The target is a band gap of 4.606 eV for GeO2 (rutile), within 0.020 eV. We calculate with PBE0@PBE in GPAW to locate the strain along [001] under uniaxial stress that gives it. A relaxation with PBEsol precedes these calculations and fixes the structures. Runs are available at -3.6, -2.4, -1.2 and 0 % and at no other setting.

We start at 0 % and obtain 4.179 eV.

The opening run at the edge of the range returns a value below the target. That leaves settings on one side only, and -2.4 % comes next, with a result of 4.461 eV.

A straight line through the two latest points meets the target near -3.6 %. At -3.6 %, the closest available setting, we obtain 4.606 eV.

With this the search reaches 4.606 eV within the tolerance and stops.